Matching a wanted volume per atom within crystals that contain aluminium

The task is to pick out, from 9 crystals that contain aluminium, one with a volume per atom of 14.45 Å³ within 0.60 Å³. The candidates are calculated singly with AM05 in SIESTA 5.4.2. Here is the mean atomic mass of each candidate, which we already know:

```
candidate,mean atomic mass (u)
LaAl3Cu (I4mm),56.7
Al2Ru (Fddd),51.7
Al2In3BAs6 (Cm),71.6
AlGa2InO6 (Cm),37.7
AlInO3 (R3c),38.0
Al2GaInTe4 (I222),93.6
ScAlO3 (R-3c),24.0
AlN (rock salt),20.5
AlRu (CsCl type),64.0
```

We lean on earlier results for crystals that contain aluminium, in which a higher mean atomic mass mostly goes together with a larger volume per atom.

The first candidate is Al2GaInTe4, and it gives 28.42 Å³. The value is too high, so we went for Al2Ru, which has a lower mean atomic mass of 51.7 u. It gives 13.73 Å³. The straight line through the last two results reaches the target at a mean atomic mass of about 53.8 u, so LaAl3Cu, with 56.7 u, is next. It comes out at 19.17 Å³. The search ends here without a match. Going by the results so far and the rule that guided the search, the crystal we want should have a mean atomic mass between 51.7 u and 56.7 u, but none of the untried candidates falls in that range. The closest result came from Al2Ru, at 13.73 Å³.